We require the biaxial strain in the (001) plane that brings the maximum zone-centre phonon frequency without LO shift of La3InN (Pm-3m) to 196.7 cm⁻¹ (tolerance 4.0 cm⁻¹). Runs were made with MACE at the MACE-MPA-0 level. Runs are limited to -3, -2, -1 and 0 %, and no intermediate settings are available.

Starting at 0 %, the value obtained is 170.3 cm⁻¹.

The first result, taken at the end of the range, falls short of the target. That leaves settings on one side only, and -2 % is tried next, giving 205.7 cm⁻¹.

The target lies between the results at -2 % and 0 %, so the next run was at -1 %, between them. It gives 186.4 cm⁻¹.

The target of 196.7 cm⁻¹ falls between the results for the neighbouring settings -2 % and -1 %. Neither is within tolerance, so the search closes with no setting found. The best available is -2 % at 205.7 cm⁻¹, and a straight-line estimate puts the target near -1.5 %.